### Volume per atom of Mg2Si (antifluorite) as a function of share of Mg replaced by Zn

The task is to locate the share of Mg replaced by Zn for which the volume per atom of Mg2Si (antifluorite) equals 17.215 Å³, with a tolerance of 0.200 Å³. All runs use PET-OMat-S in UPET. Because the runs were restricted to 0, 25, 50, 87.5 and 100 %, intermediate settings are not considered here.

For the first run, at 87.5 %, the value obtained is 17.724 Å³. This is above the target, and a single run does not show in which direction to move, so a second run is made at 50 %. It gives 18.969 Å³. Since the last step moved away from the target, the search turns to the other side, to 100 %, which gives 17.189 Å³. With this value inside the tolerance, no further runs are needed. By interpolation between the runs, the value of exactly 17.215 Å³ corresponds to about 99.4 %.